Which of 8 crystals of space group I4mm has a net spin moment per atom of 0.4 μB, within 0.1 μB? We calculate net spin moment per atom for one candidate at a time, at the LAK level with VASP. Crystal structures were relaxed beforehand with PBE.

Earlier calculations give the density of states near the Fermi level of each candidate, as listed below.

```
candidate  DOS within 0.2 eV of the Fermi level (states/eV per atom)
HfNbCrN3                                                        0.33
AlCoRu                                                          0.60
CoCuRu                                                          0.86
CoNiPd                                                          0.87
CoCuPt                                                          0.46
CoPdPt                                                          0.58
CoNiCu                                                          0.67
FeCoPd                                                          0.57
```

The choice of candidates relies on a trend from earlier results for crystals of space group I4mm: a higher density of states near the Fermi level mostly goes with a larger net spin moment per atom.

The first candidate, FeCoPd, gives a net spin moment per atom of 1.8 μB. Since the value is too high, HfNbCrN3 is tried next, having a lower density of states near the Fermi level of 0.33 states/eV per atom. It yields 0.4 μB. HfNbCrN3 meets the target with 0.4 μB, after two runs.